Among 11 crystals that contain oxygen, we look for one with a band gap of 2.8 eV ± 0.2 eV. Candidates are calculated one by one with GLLB-SC in GPAW 26.7.0. The geometries come from a prior relaxation with HSE06. The candidates and their known mean atomic masses:

```
candidate	mean atomic mass (u)
BaTiO3 (R3m)	46.6
NbAlPb2O6 (Fm-3m)	63.0
ZrTiO4 (I-4m2)	33.8
SrSnO3 (cubic perovskite)	50.9
TiO2 (I4_1/amd)	26.6
SiGeO4 (P2_1)	27.5
Na2BiSbO4 (C2)	55.1
CaSi2O5 (C2/c)	22.0
WO3 (ReO3 type)	58.0
BiO2 (C2/c)	80.3
Nb2O5 (C2/m)	38.0
```

In earlier results on crystals that contain oxygen, the band gap was mostly smaller for those with a higher mean atomic mass. This trend guides the choice.

The first calculation, for SiGeO4, gives a band gap of 7.6 eV. To bring the value down, the next choice has a higher mean atomic mass: NbAlPb2O6, with 63.0 u, giving 4.4 eV. The value is too high. Moving to a higher mean atomic mass, we take BiO2, whose mean atomic mass is 80.3 u, and obtain 2.6 eV. With this result, the crystal fits the target of 2.8 eV, and no further candidates are needed. The search took three runs.